# The share of O replaced by S at which Ba3Sr3Pb2O2 (P-4m2) reaches a target density

The task: find the share of O replaced by S at which Ba3Sr3Pb2O2 (P-4m2) has a density of 4.544 g/cm³, to within 0.060 g/cm³. We compute with PBE in CP2K. Only 0, 25, 50, 75 and 100 % are available as settings for the runs.

The search begins at 50 %, which gives 5.166 g/cm³. That is too high, and one run does not show which way to go, so we try 25 %. It gives 5.458 g/cm³. We reverse direction and run at 75 %, which gives 4.848 g/cm³. A linear estimate puts the target at about 100 %. The closest available setting is 100 %, which yields 4.577 g/cm³. We accept this result, since it falls within the tolerance around the target 4.544 g/cm³. The search ends after four runs.